One by one, 11 crystals of four elements can be calculated with SCAN in VASP. The question is which of them has an effective hole mass of 1.31 mₑ, within 0.02 mₑ. The structures themselves come from an earlier relaxation with LDA.

The following table lists the minimum direct gap of the candidates, known from earlier calculations.

| candidate | structure | minimum direct gap (eV) |
|---|---|---|
| Cs2AgBiF6 | Fm-3m | 3.7 |
| Cs2InBiF6 | Fm-3m | 1.8 |
| Hf2AgIrSn2 | R3m | 1.4 |
| ScGaIn4N6 | P3m1 | 0.7 |
| RbPbI2Br | Pmmm | 2.4 |
| La2AlGaS6 | C2/m | 1.1 |
| AlGaSbAs | P3m1 | 0.7 |
| Cd3HgTe2Se2 | Pmm2 | 0.4 |
| Cs2RbBiF6 | Fm-3m | 5.4 |
| La2AlGaSe6 | C2/m | 0.6 |
| Cs2TlBiF6 | Fm-3m | 2.8 |

The search is guided by earlier results for crystals of four elements, in which a larger minimum direct gap usually came with a larger effective hole mass. The search starts with La2AlGaS6, whose effective hole mass turns out to be 0.54 mₑ. The value falls short, which calls for a larger minimum direct gap. Next comes Cs2RbBiF6, with 5.4 eV, and it yields 1.32 mₑ. That is close enough to the target to end the search, after two runs, with this crystal.